Finding the strain along [11-20] under uniaxial stress that gives SiGe (R-3m) the wanted transverse strain

The goal is a transverse strain of 0.306 % for SiGe (R-3m), within 0.040 %. We change the strain along [11-20] under uniaxial stress and calculate the transverse strain with PBE, using GPAW. The available settings are -2, -1, +1 and +2 %. No other values can be used.

The search starts at +1 %, with a result of −0.194 %.
The value so far is too low. Since a crystal that is stretched in one direction usually shrinks across it, we move to −2 %. It gives 0.384 %.
Between −2 % and +1 % the target must be crossed. So the next run is at −1 %. This gives 0.191 %.
The target 0.306 % lies between the results for −2 % and −1 %. These two settings are neighbours. Neither result is within the tolerance. The closest is −2 %, with 0.384 %. A straight line between the two results reaches the target at about −1.6 %.